We search 12 crystals that contain germanium for a minimum direct gap of 2.81 eV, with a tolerance of 0.10 eV, calculating one candidate at a time with PBEsol in VASP 6.6.1. Each candidate is listed below together with its mean atomic mass, which is known in advance.

\begin{tabular}{lrr}
\hline
candidate & structure & mean atomic mass (u) \\
\hline
Si4GeC5 & I-4m2 & 24.50 \\
GeSnO4 & R-3m & 42.56 \\
Ge5Te4Se & R3m & 95.25 \\
MgAl2GeN4 & I-4 & 25.87 \\
SiGe & P-3m1 & 50.36 \\
CdSiGeSnO7 & P1 & 40.35 \\
Si3Ge5 & Pmm2 & 55.93 \\
Zn2WGeO6 & R3 & 48.32 \\
Y2SiGeO7 & C2/m & 35.50 \\
K2GeSnCl6 & Pm & 48.22 \\
K2Ge2Br3Cl3 & P-4m2 & 56.95 \\
Ti3GeO8 & P312 & 28.69 \\
\hline
\end{tabular}

Previous work on crystals that contain germanium shows that a higher mean atomic mass mostly comes with a smaller minimum direct gap, which gives us a sensible order in which to try the candidates.

1. First, Zn2WGeO6 is calculated, giving a minimum direct gap of 1.66 eV.
2. The result is below the target, so we move to a crystal with a lower mean atomic mass. We choose Ti3GeO8 (28.69 u), which gives 3.53 eV.
3. From a straight line through the two most recent results, we need a mean atomic mass of about 36.25 u. Y2SiGeO7, with 35.50 u, is the closest of the remaining candidates and gives 4.42 eV.
4. This result for Y2SiGeO7 goes against the rule of thumb, moving away from the target. The mean atomic mass is evidently not the only factor, so the search goes on. To bring the value down, we pick a crystal with a higher mean atomic mass: K2GeSnCl6, at 48.22 u. This gives 2.84 eV.

This crystal meets the requirement, so no further candidates need to be checked.